The task is to find the biaxial strain in the (001) plane at which TaNbO5 (Pmn2_1) has a mean nearest-neighbour distance of 1.8805 Å, within 0.0006 Å, using PBEsol calculations in VASP 6.6.1. The search is confined to -3, -1.5, 0, +1.5 and +3 %, as these are the only settings at which runs can be made.

A first calculation is made at 0 %. It returns 1.8846 Å. That is too high, and one run does not show which way to go, so a second run is made at -1.5 %. It gives 1.8931 Å.

Wrong direction, then. Trying +3 %, on the other side, gives 1.8787 Å. The target lies between the results at 0 % and +3 %, so the next run is at +1.5 %, between the two. It gives 1.8802 Å. This lands close enough to the target of 1.8805 Å, and the search stops there.

Here are all of those runs side by side, in the order in which they were carried out.

\begin{tabular}{lr}
\hline
strain (\%) & mean nearest-neighbour distance (Å) \\
\hline
0 & 1.8846 \\
-1.5 & 1.8931 \\
3 & 1.8787 \\
1.5 & 1.8802 \\
\hline
\end{tabular}